Finding a crystal with a given longitudinal speed of sound among crystals that contain indium

Here the question is which of 14 crystals that contain indium reaches a longitudinal speed of sound of 7.238 km/s within 0.200 km/s, answered by calculating one candidate at a time with PET-OMat-S+D3(BJ) in UPET 0.3.1.

Already available for all candidates is the mean atomic mass, as listed here.

```
candidate    structure  mean atomic mass (u)
Y2VInO7             Cm                    41
Al5InAs6          C222                    58
In2SbAs           P3m1                   107
Y2In3N5           R-3m                    59
Sc4InN5           I4/m                    36
Ga3InS6             P1                    52
In5AsP4           Imm2                    77
Al3GaIn2N6          Cm                    39
YScInN3           P3m1                    48
Al2Ga5InSb8         Cm                    93
In2AsP          Pmn2_1                    84
NaIn2AgSe4         I-4                    85
AlIn3S6             R3                    56
AlGaIn2Sb4       P-4m2                   102
```

In earlier results for crystals that contain indium, a higher mean atomic mass usually came with a lower longitudinal speed of sound. Candidates were selected with this in mind.

The first candidate is AlIn3S6, with a calculated longitudinal speed of sound of 5.149 km/s. Below target. Next is Sc4InN5, chosen for its lower mean atomic mass (36 u), with the result 8.562 km/s. The linear estimate based on the last two results is a mean atomic mass of about 44 u. Of the candidates not yet calculated, Y2VInO7 (41 u) lies nearest and yields 5.535 km/s. A straight line through the last two results puts the target at a mean atomic mass of about 38 u. Of the remaining candidates, Al3GaIn2N6 comes nearest (39 u) and gives 7.370 km/s. The search thus ends with this crystal, which meets the target within the tolerance.